## Finding the share of S replaced by Se at which GeSnS2 (P2_1/c) reaches a target formation energy

We sought the share of S replaced by Se at which the formation energy of GeSnS2 (P2_1/c) reaches -0.338 eV/atom, within 0.004 eV/atom, using r2SCAN+rVV10 calculations in VASP 6.6.1. Within this study, runs can be made at 0, 12.5, 50, 87.5 and 100 % and at no other setting.

The first run, at 0 %, gives -0.442 eV/atom. 50 % was tried next, because the first run, made at the end of the range of settings, gave a value that was too low and left candidates on one side only. It gave -0.385 eV/atom. From a straight line through the two most recent points, the target lies at roughly 91 %. At 87.5 %, the closest setting available, we obtain -0.351 eV/atom. Moving further in the same direction, to 100 %, yields -0.340 eV/atom. The result agrees with the target of -0.338 eV/atom within the tolerance, so the search stopped here.